I want the pressure at which ZnAu (CsCl type) has a Fermi velocity of 15.97 ×10⁵ m/s, to within 0.01 ×10⁵ m/s. To find it, I run r2SCAN calculations in GPAW 26.7.0. Only the following settings can be computed: 0, 5, 10 and 15 GPa.

The first run, at 0 GPa, gives 15.89 ×10⁵ m/s. I began with the setting at the end of the range. The value there is too low, so the remaining candidates all lie on one side, and I continue with 5 GPa, which gives 15.96 ×10⁵ m/s. This satisfies the tolerance, so no further run is needed.